## Thickness of a film with (100) faces needed for a given electron affinity in CdHgS2 (Pna2_1)

The aim is to find the thickness of a film with (100) faces at which CdHgS2 (Pna2_1) has an electron affinity of 4.77 eV, within 0.04 eV. Method: PBEsol in the unnamed code. The search is limited to 3.6, 7.2, 10.8 and 14.3 Å, as runs at other settings are not possible.

At 14.3 Å the result is 4.92 eV.

Starting at the extreme setting left a value that is too high. Every remaining setting lies on one side. The next run uses 10.8 Å and gives 4.79 eV.

This is within the tolerance of the target, so the search ends.